The question addressed here is at which biaxial strain in the (0001) plane the volume per atom of Mo4Te6SeS (P3m1) comes to 23.08 Å³ within 0.06 Å³. Calculations with rev-vdW-DF2 in VASP 6.6.1 provide the answer. Runs can be carried out at -1.6, -0.8, 0, +0.8 and +1.6 %, and at no other setting.

The opening run is made at -0.8 % and gives 23.35 Å³. Physical reasoning fixes the next step. The present value is too high, and stretching a crystal usually gives it more volume, so the search continues with -1.6 %, giving 23.07 Å³. This satisfies the tolerance, which concludes the search.